The aim of this search is the share of Nb replaced by V that brings the longitudinal speed of sound of Nb6CoRh (Pm-3) to 6.070 km/s within 0.040 km/s. All runs use r2SCAN in the unnamed plane-wave code. I have set up calculations at 0, 16.7, 50, 83.3 and 100 % only. Settings between these values are not possible.

My first calculation was at 100 %. The result is 7.142 km/s. Since the first value, taken at one end of the available settings, was too high, the remaining candidates all lie on a single side. Next comes 50 %, and it gives 6.382 km/s.

Drawing a straight line through the last two results, I estimate the target at roughly 29 %. I ran the closest available setting, 16.7 %, and got 6.138 km/s. Fitting a line to the last two runs puts the target at about 7 %, so I went to 0 % as the nearest setting. It gives 6.044 km/s. Since this is within the tolerance, no further runs were needed.